Finding the biaxial strain in the (001) plane at which AlGa2BP4 (Pm) reaches a target mean nearest-neighbour distance

At what biaxial strain in the (001) plane does AlGa2BP4 (Pm) reach a mean nearest-neighbour distance of 2.126 Å, within 0.002 Å? Calculations with PBEsol in VASP 6.6.1 can answer that, as follows. Of all the settings one might want, only -4.5, -3, -1.5 and 0 % can actually be computed.

At −3 % the result is 2.139 Å.

Here it helps to recall that stretching a crystal usually moves its atoms apart. The value is currently too high, so the next run uses −4.5 % and gives 2.125 Å.

That is within tolerance of the target, so the search stops here.